### ScAlN2 (R3m) with the strain along [1-100] under uniaxial stress varied to match a required volume per atom

Task: find the strain along [1-100] under uniaxial stress that gave ScAlN2 (R3m) a volume per atom of 12.406 Å³, to within 0.008 Å³. The calculations were done with PBEsol in ABINIT. Only -1.6, -0.8, 0, +0.8 and +1.6 % were open to calculation, so the answer had to be chosen from among these values.

The search started with a run at 0 %, which gave 12.318 Å³.
At this stage the value was too low. It is known that stretching a crystal usually gives it more volume. The search therefore continued with +0.8 %, and the result was 12.362 Å³.
A straight line through the last two runs reached the target at about +1.60 %. The nearest available setting was +1.6 %, which gave 12.405 Å³.
The value was within the tolerance of the target, which ended the search.